The target is a mean nearest-neighbour distance of 2.439 Å for AlGa2As3 (Imm2), to within 0.001 Å. Runs with GFN1-xTB in tblite at different values of the biaxial strain in the (001) plane are used to locate it. The available settings for this search are -1.5, -0.75, 0, +0.75 and +1.5 %, so the answer has to be taken from these alone.

At 0 %, the starting point, the result is 2.444 Å.

With the value too high, the choice of the next setting follows from the fact that stretching a crystal usually moves its atoms apart. Accordingly, -1.5 % is tried next, and it yields 2.434 Å.

Drawing a straight line through the two most recent points gives roughly -0.75 % for the target. The closest setting we can use is -0.75 %, and it yields 2.439 Å.

This is within the tolerance of the target, so the search ends here.